SiGe6Sn (P3m1): locating a target mean nearest-neighbour distance as a function of strain along [0001] under uniaxial stress

For SiGe6Sn (P3m1), the strain along [0001] under uniaxial stress yielding a mean nearest-neighbour distance of 2.46 Å to within 0.01 Å is sought. PET-MAD-S 1.6 calculations with UPET 0.3.1 are used for this purpose. Runs could be performed at -1.5, 0, +1.5 and +3 % only.

At 0 %, a value of 2.48 Å is obtained. Because stretching a crystal usually moves its atoms apart and the current value was too high, -1.5 % was chosen for the next run, giving 2.46 Å. With this value, the target of 2.46 Å is reached within the tolerance after two runs, and the search was stopped.